Goal: a band gap of 2.080 eV for ZnS (zinc blende), within 0.002 eV, by adjusting the biaxial strain in the (111) plane. All runs use PBEsol in ABINIT. Calculations can be run at -1, -0.5, 0, +0.5 and +1 %, but not at values in between or beyond these.

My first run is at 0 % and gives 2.077 eV. The value is below the target. With a single run I cannot tell which direction raises it, so I try -0.5 % next and get 2.085 eV. Between the neighbouring settings -0.5 % and 0 % the result passes 2.080 eV, but it lands within the tolerance at neither. The nearest result is 2.077 eV, at 0 %. A straight-line estimate places the target at about -0.19 %.